Question: which strain along [0001] under uniaxial stress brings the Fermi velocity of NiSb (NiAs type) to 6.17 ×10⁵ m/s, within 0.03 ×10⁵ m/s? Method: WC in FLEUR. Before these calculations, each structure had been relaxed with PBEsol. The settings that can be computed are -3, -1.5, 0, +1.5 and +3 %.

Starting at +3 % gives a value of 6.51 ×10⁵ m/s. The search began at the end of the range. That first value was too high. So the remaining settings all lie on one side. Next comes +1.5 %, which gives 6.35 ×10⁵ m/s.

A linear estimate from the last two runs puts the target near −0.2 %. The run is made at 0 %, the closest available setting. The result is 6.15 ×10⁵ m/s. This is within tolerance. The search ends at 0 %, with 6.15 ×10⁵ m/s, after three runs.